Which of 12 crystals that contain silver has an effective electron mass of 0.275 mₑ, within 0.020 mₑ? Candidates were calculated one at a time using LDA in VASP 6.6.1. The band gap of each candidate was already known from earlier calculations and is listed below.

| candidate | structure | band gap (eV) |
|---|---|---|
| Ag2Se | Pn-3m | 1.5 |
| TaNbAg2O6 | R-3 | 1.3 |
| Ag2SiTeO6 | R3 | 0.4 |
| NaAg2PS4 | P-42c | 1.3 |
| Cr2Ag6BrClO8 | P4mm | 0.7 |
| AlAgH2CO5 | Imma | 2.4 |
| Cs2AgBiF6 | Fm-3m | 2.4 |
| La2Zr3Ag2O10 | I4/mmm | 1.5 |
| Hf2AgIrSn2 | R3m | 0.8 |
| Cu5AgCl6 | P3m1 | 0.4 |
| NaAg2SbS4 | I-42m | 0.5 |
| La2Ag2Ge3O10 | I4/mmm | 0.4 |

Earlier results for crystals that contain silver showed that those with a larger band gap mostly had a larger effective electron mass. This trend was used to choose the next candidate. The initial candidate, AlAgH2CO5, yielded an effective electron mass of 0.562 mₑ. Since the value exceeded the target, Ag2Se was chosen for its smaller band gap of 1.5 eV. The result was 0.267 mₑ. This crystal matched the requirement, and the search ended after two runs.